## Finding a crystal with a given elastic constant C33 among crystals of space group R-3m

This page records a search among 16 crystals of space group R-3m for an elastic constant C33 of 214.49 GPa, with a tolerance of 10.00 GPa. Each candidate is calculated in turn with MACE-MPA-0 in MACE. Earlier calculations give the following volumes per atom for the candidates.

| candidate | volume per atom (Å³) |
|---|---|
| ZnPbTe2 | 29.19 |
| ZnSnSe2 | 23.35 |
| CsLi6BiO6 | 11.79 |
| In2SbP | 24.95 |
| Nb2V2MoC5 | 10.27 |
| LuCuO2 | 14.67 |
| CdGeN2 | 16.71 |
| NiRuGe4 | 16.57 |
| NbCrN2 | 9.70 |
| TiPbN2 | 13.49 |
| NbMo3 | 16.28 |
| NbSiO4 | 9.32 |
| Zr4Ti2NbN7 | 11.27 |
| Sn8Sb4Br3Cl | 31.74 |
| Co3AgW2 | 13.33 |
| Y4AlN5 | 13.50 |

In earlier work on crystals of space group R-3m, the elastic constant C33 has generally been lower where the volume per atom is larger, so we pick candidates with that in mind.

1. A first calculation, for NbMo3, yields an elastic constant C33 of 376.40 GPa.
2. Since the value is too high, a crystal with a larger volume per atom comes next. That is In2SbP, at 24.95 Å³, and it yields 69.80 GPa.
3. The linear estimate from the last two results is a volume per atom of about 20.86 Å³. The closest remaining candidate is ZnSnSe2, at 23.35 Å³, which gives 91.40 GPa.
4. Since the value is too low, a crystal with a smaller volume per atom comes next. That is CdGeN2, at 16.71 Å³, and it yields 207.85 GPa.

The result meets the target of 214.49 GPa, so this is the crystal we wanted.